## Finding a specified density among crystals that contain arsenic

Aim of this experiment: find, among 13 crystals that contain arsenic, one with a density of 3.422 g/cm³ (tolerance 0.080 g/cm³). Method: PET-OMAD-S in UPET, one candidate after the other. Before the search, the mean atomic mass of each candidate is available. The values are these:

| candidate | mean atomic mass (u) |
|---|---|
| Ga6As5P (P3m1) | 69 |
| AlGa2AsP2 (Imm2) | 51 |
| Zn3AlAs2P (P-6m2) | 58 |
| BaCd2AsP (P4mm) | 94 |
| Sn2SbAs (P4/mmm) | 109 |
| ZnGeAsP (I2_12_12_1) | 61 |
| Al3As2P (Cm) | 44 |
| Ga5As3P2 (Imm2) | 64 |
| Al3GaSbAs3 (Cm) | 62 |
| Ca2In2SbAs (Pm) | 84 |
| GaAs (zinc blende) | 72 |
| Al2Ga2SbAs3 (P-4m2) | 67 |
| Al2Ga2As3N (Pm) | 54 |

For crystals that contain arsenic, earlier results indicate that the density is mostly higher when the mean atomic mass is higher. The next candidate is chosen with this in mind.

1. We begin with BaCd2AsP. Result: 5.354 g/cm³.
2. We are above the target and go to a lower mean atomic mass: the calculation for Al2Ga2As3N, with a mean atomic mass of 54 u, yields 4.639 g/cm³.
3. Too high. The next candidate should have a lower mean atomic mass, so we take Al3As2P, whose mean atomic mass is 44 u. Result: 3.288 g/cm³.
4. A straight line through the two latest points gives a mean atomic mass of about 45 u. The nearest candidate left is AlGa2AsP2 (51 u), which gives 3.992 g/cm³.

The search ends here without a match. The results so far and the rule that guided the search indicate that the wanted crystal should have a mean atomic mass between 44 u and 51 u, but none of the untried candidates falls in that range. The closest result came from Al3As2P, with 3.288 g/cm³. In all, four runs were made.